The question addressed here is which of 8 crystals with the zinc-blende structure reaches a minimum direct gap of 1.6 eV, with a tolerance of 0.2 eV. It is answered by calculating the minimum direct gap with PBE0 in PySCF 2.15.1, candidate by candidate. The calculations start from structures that had already been relaxed at the PBEsol level. The values of the mean atomic mass, known beforehand for all candidates, are given in the table below.

```
candidate,mean atomic mass (u)
LiBr,43
BP,21
BAs,43
BN,12
CdS,72
HfC,95
MgTe,76
BSb,66
```

The search is guided by earlier results for crystals with the zinc-blende structure: in these, a higher mean atomic mass is mostly accompanied by a smaller minimum direct gap.

For the first candidate, BN, the calculation yields 11.3 eV. That is too high, so the next candidate has a higher mean atomic mass: HfC, at 95 u. It gives 1.6 eV. This lies within the tolerance around the target of 1.6 eV, so this crystal is the one sought. The search required two runs.